Finding a target density of states near the Fermi level among films that contain hafnium

The task is to find, among 12 films that contain hafnium, one with a density of states near the Fermi level of 0.388 states/eV per atom, to within 0.020 states/eV per atom. Each candidate is calculated separately with LDA in SIESTA.

Values of the mean nearest-neighbour distance for all candidates, known from earlier calculations, are given here.

| candidate | crystal structure | film | mean nearest-neighbour distance (Å) |
|---|---|---|---|
| HfFe2Ni2W(100) | – | 8 Å, Fe at the surface | 2.4747 |
| Hf4ZnSn(010) | C2/m | 7.3 Å | 2.8468 |
| Hf3TaPd3Si2(001) | – | 11 Å, Ta at the surface | 2.5457 |
| HfTiNi2Si4(100) | – | 8 Å, Hf at the surface | 2.3755 |
| HfNi4W(100) | – | 8 Å, Ni at the surface | 2.4739 |
| HfNi2Pt2W(100) | – | 8 Å, Pt at the surface | 2.5323 |
| Hf3Pd3Si2Pb(001) | – | 11 Å, Pb at the surface | 2.5493 |
| Hf3NiPd3Si2(001) | – | 11 Å, Ni at the surface | 2.4724 |
| HfTiZn(001) | – | 11 Å, Hf at the surface | 2.7207 |
| Hf4CN(100) | Cmmm | 7.6 Å | 2.1949 |
| HfTaC2(110) | P4/mmm | 4.5 Å | 2.1792 |
| HfN(110) | rock salt | 11.3 Å | 2.1741 |

For films that contain hafnium, previous results suggest a simple guide: where the mean nearest-neighbour distance is larger, the density of states near the Fermi level is mostly higher as well. The candidates are picked with this in mind.

1. We begin with HfNi2Pt2W(100). Its density of states near the Fermi level comes out as 0.890 states/eV per atom.
2. Since the result lies above the target, we turn to a crystal with a smaller mean nearest-neighbour distance. This is HfN(110), at 2.1741 Å, and it gives 0.405 states/eV per atom.

This crystal is the one that was looked for, so the search ends here.